To find the strain along [0001] under uniaxial stress at which Ti4AlCoN2 (P-6m2) has a density of 5.29 g/cm³ within 0.01 g/cm³, runs at several settings are calculated with PBEsol in VASP. Calculations are available only at -3, -1.5, 0, +1.5 and +3 %.

The calculation at −3 %, the first in the series, gives 5.33 g/cm³. The value found up to this point is too high. Stretching a crystal usually lowers its density, so the search moves to 0 %, where the result is 5.25 g/cm³. A linear estimate from the two latest runs gives about −1.5 %. Running at −1.5 %, the closest available setting, yields 5.29 g/cm³. The result is within the tolerance, and with that the search is complete after three runs.